Using SevenNet-l3i5 in SevenNet, we calculate the elastic constant C11 of 13 crystals of space group R-3 one at a time until one reaches 336.0 GPa, within 10.0 GPa. The following table gives the formation energy of every candidate, as found in earlier calculations.

```
candidate,formation energy (eV/atom)
GaIn3O6,-1.6012
ZnGeH6,0.2477
La2TiPbO6,-2.8080
K2LiOs2O6,-1.2621
Na2Pb6BiSbO12,-1.1858
LiNbS3,-0.9768
La2AlRuO6,-2.6840
La2TiSnO6,-2.7948
ScAlO3,-3.2152
La2AlBiO6,-2.6895
Li2TaNbSe6,-0.7761
Al3GaSe6,-0.6774
ScAlIn2O6,-2.3231
```

Since earlier results for crystals of space group R-3 show that a higher formation energy mostly comes with a lower elastic constant C11, we choose the next candidate with this in mind. We start with Al3GaSe6 and obtain an elastic constant C11 of 106.3 GPa. The result is too low, so we pick La2TiPbO6, which has a lower formation energy of -2.8080 eV/atom. Its calculation gives 182.9 GPa. Since the result is below the target, we turn to a crystal with a lower formation energy, namely ScAlO3 (-3.2152 eV/atom). It gives 336.4 GPa. We have therefore found the crystal in question and can stop here.